Among 17 crystals that contain tin, we look for a longitudinal speed of sound of 4.5 km/s, within 0.1 km/s. One candidate at a time, PET-OMAD-S calculations in UPET give the longitudinal speed of sound. For each candidate, we already know the mean nearest-neighbour distance from previous calculations. The table collects these values.

| candidate | structure | mean nearest-neighbour distance (Å) |
|---|---|---|
| Sn4Te2SeS | C2/m | 2.97 |
| SiSn | Pmma | 2.51 |
| NbSnC2 | R3m | 2.10 |
| SnC | rock salt | 2.37 |
| SiSn2C5 | R3m | 1.76 |
| Sn3Pb3Te5S | Pmmm | 3.10 |
| AuPdSnSb | P3m1 | 2.75 |
| MgSnAs2 | P3m1 | 2.58 |
| HgSnTeSe | P4/mmm | 2.89 |
| LiSnSb | Cmc2_1 | 2.94 |
| Si2Ge3Sn | I-4m2 | 2.45 |
| SiSn3C4 | P-43m | 2.02 |
| Zn2SiSnSb4 | I-4 | 2.63 |
| Cu2AuSn | Ama2 | 2.61 |
| Si3Ge4Sn | P-43m | 2.44 |
| Si4GeSn3 | Pm-3m | 2.75 |
| TiSn3Te2Se2S4 | C2/m | 2.58 |

We choose candidates using a trend from earlier results for crystals that contain tin: where the mean nearest-neighbour distance is larger, the longitudinal speed of sound is mostly lower.

The first candidate is SiSn3C4, and its longitudinal speed of sound comes out as 6.5 km/s.

We need a lower result, so we take Zn2SiSnSb4, with a larger mean nearest-neighbour distance of 2.63 Å. The calculation gives 3.9 km/s.

Fitting a straight line to the last two results gives about 2.49 Å for the mean nearest-neighbour distance. The closest candidate left is SiSn (2.51 Å), which yields 4.5 km/s.

The search therefore ends with this crystal as the one we are looking for.